## Finding a target electron affinity among films that contain aluminium

Sought is a crystal among 11 films that contain aluminium whose electron affinity is 2.79 eV (within 0.06 eV). Candidates are calculated one after the other with WC, using SIESTA. All structures had been relaxed beforehand, with PBE. From earlier calculations, the following values of band gap are available for the candidates:

```
candidate           crystal structure                    film  band gap (eV)
AlGa2P3(11-20)                   P3m1                   3.9 Å          1.998
AlGaO3(0001)                      R-3                   4.5 Å          2.820
Al2O3(100)                       C2/m                  17.4 Å          4.171
BaAl2Si2(010)                    Pnma                   8.5 Å          0.423
AlBSbAs(11-20)                    R3m                   7.8 Å          0.316
YSc3Al2In3N9(010)                   –  7 Å, Al at the surface          0.753
AlInBAs3(11-20)                  P3m1                   7.9 Å          0.862
ZnAlInO4(11-20)                   R3m                   8.2 Å          1.651
YAlGaN3(100)                     P2_1                  15.3 Å          2.273
Al2In3As2P3(11-20)                R3m                   4.1 Å          1.931
AlCuH4(100)                      Cmmm                   5.9 Å          0.643
```

Previous calculations on films that contain aluminium mostly show a smaller electron affinity for those with a larger band gap. The search was guided accordingly.

For AlInBAs3(11-20), the first candidate, an electron affinity of 4.15 eV is calculated.

Too high a value is found, so the search moves to a larger band gap. For AlGaO3(0001), with 2.820 eV, 3.19 eV is obtained.

Since the value is too high, a larger band gap is looked for. Al2O3(100) (4.171 eV) is chosen and gives 2.79 eV.

The target of 2.79 eV is met within the tolerance, so this crystal is the one that was looked for.